# A crystal with a chosen band gap among crystals of space group C2/m that contain oxygen

Here is how I searched the 15 crystals of space group C2/m that contain oxygen for one with a band gap of 4.8 eV, to within 0.2 eV. Each band gap was calculated separately with MS2 in VASP. For the structures, I took the ones previously relaxed with PBE.

The mean atomic mass was known beforehand for all candidates, and I have listed it in the table below.

| candidate | mean atomic mass (u) |
|---|---|
| ZrRuPb2O6 | 70.3 |
| TaNbV2O8 | 42.0 |
| Ti2TaNbO8 | 41.5 |
| Al2O3 | 20.4 |
| Hf3TiO8 | 59.3 |
| TiSi3O8 | 21.7 |
| TiO2 | 26.6 |
| GeSn3O8 | 46.4 |
| HfNbW2O8 | 63.9 |
| SiGe3O8 | 31.2 |
| Na2IrO3 | 47.7 |
| Sr2ZrHfO6 | 54.1 |
| TaNbAl2O8 | 38.0 |
| HfNbIr2O8 | 65.3 |
| ZrO2 | 41.1 |

In earlier results for crystals of space group C2/m that contain oxygen, the ones with a higher mean atomic mass mostly have a smaller band gap, so I picked candidates with that in mind.

The first candidate was SiGe3O8, with a band gap of 2.2 eV. Since the result was below the target, I moved to Al2O3, with a lower mean atomic mass of 20.4 u, and got 4.8 eV. That makes this crystal the one being looked for, and the search stops here.